The question is which of 11 crystals that contain fluorine has a longitudinal speed of sound of 3.3 km/s, within 0.1 km/s. The longitudinal speed of sound is calculated with PET-OMat-S in UPET 0.3.1, one candidate at a time. Known values of the volume per atom from earlier calculations are listed for all candidates.

| candidate | volume per atom (Å³) |
|---|---|
| Cs2SiF6 (Fm-3m) | 20.6 |
| CsF (rock salt) | 28.6 |
| Na2NiF6 (Fm-3m) | 12.5 |
| Li3CoF6 (R-3) | 10.2 |
| MgCdF4 (Cmmm) | 13.7 |
| K3SF (Pm-3m) | 26.5 |
| Cs2ZrFe3F12 (R-3m) | 18.5 |
| K2SiF6 (Fm-3m) | 15.6 |
| KNiF3 (cubic perovskite) | 13.5 |
| NiWF6 (R-3) | 14.3 |
| K2PtF4 (Fmmm) | 18.8 |

Earlier results for crystals that contain fluorine show a trend. Those with a larger volume per atom mostly have a lower longitudinal speed of sound. This guides the choice of candidates.

The search starts with Li3CoF6. The calculated longitudinal speed of sound is 5.1 km/s. Too high. The next pick is Cs2SiF6, whose volume per atom is larger, at 20.6 Å³. It gives 2.6 km/s. The target should lie near a volume per atom of 17.7 Å³, by a straight line through the last two results. Cs2ZrFe3F12 has 18.5 Å³, the nearest value left. The calculation gives 3.7 km/s. Linear estimate: volume per atom of about 19.3 Å³. Nearest remaining candidate: K2PtF4, at 18.8 Å³. Result: 3.3 km/s. This is the crystal looked for. The search concludes.